The aim is to identify, among 12 crystals of space group R-3m that contain copper, one with a volume per atom of 11.23 Å³ (within 0.50 Å³), calculating candidates one after another with PBE in the unnamed code.

The table that follows gives the mean atomic mass of each candidate, known in advance.

\begin{tabular}{lr}
\hline
candidate & mean atomic mass (u) \\
\hline
Cu3O2 & 45 \\
CuI & 95 \\
NiCu & 61 \\
LuCuSe2 & 99 \\
TaCuP2 & 77 \\
Cu & 64 \\
Cu2BrCl & 61 \\
Cu3P2 & 51 \\
VCuSe2 & 68 \\
LaCuTe2 & 114 \\
Al2Cu3 & 49 \\
CuCrO2 & 37 \\
\hline
\end{tabular}

Since, for crystals of space group R-3m that contain copper, a higher mean atomic mass has mostly been found together with a larger volume per atom, this trend served as a guide for the choice. Calculation starts with Cu3P2, which gives 14.58 Å³. Too high. A crystal with a lower mean atomic mass is chosen, CuCrO2 (37 u), and gives 11.21 Å³. The search thus ends with this crystal, which meets the target within the tolerance.